The question here is which pressure brings the maximum zone-centre phonon frequency without LO shift of SiC (zinc blende) to 808.0 cm⁻¹, within 3.0 cm⁻¹. We answer it with PBEsol calculations in ABINIT 10.8.3. Only 0, 5, 10 and 15 GPa are available as settings for the runs.

A first calculation at 0 GPa yields 786.0 cm⁻¹. The opening run sat at one end of the range of settings, and its value was too low. With only one direction left to explore, we move to 10 GPa, which produces 825.0 cm⁻¹.

The last two runs, joined by a straight line, reach the target at roughly 5.6 GPa. So the next run is at 5 GPa, the nearest setting available, giving 806.3 cm⁻¹. This is close enough to the target of 808.0 cm⁻¹, and the search stops.